Screening crystals of space group P-43m for a given minimum optical phonon frequency

The aim is to find, among 10 crystals of space group P-43m, a crystal whose minimum optical phonon frequency is 72.9 cm⁻¹ within 6.0 cm⁻¹. Each candidate is calculated in turn with PET-OMat-S in UPET. The following values of mean nearest-neighbour distance for the candidates come from earlier calculations.

| candidate | mean nearest-neighbour distance (Å) |
|---|---|
| AlIn3As4 | 2.572 |
| In4As3P | 2.633 |
| AlB3P4 | 2.065 |
| Al4As3P | 2.435 |
| Sn7C | 2.519 |
| Zn4Se3S | 2.422 |
| ZnCd3Se4 | 2.575 |
| Zn3Cd3P4 | 2.573 |
| Al3InN4 | 1.953 |
| Ga4As3P | 2.441 |

Within crystals of space group P-43m, mean nearest-neighbour distance and minimum optical phonon frequency mostly move in opposite directions in earlier results, with a larger mean nearest-neighbour distance giving a lower minimum optical phonon frequency. This guides which candidate comes next.

The first candidate is Sn7C, and its minimum optical phonon frequency comes out as 40.7 cm⁻¹.

The value falls short, so the next candidate has a smaller mean nearest-neighbour distance: Zn4Se3S (2.422 Å), giving 72.6 cm⁻¹.

This crystal is the one that was looked for, so the search ends here.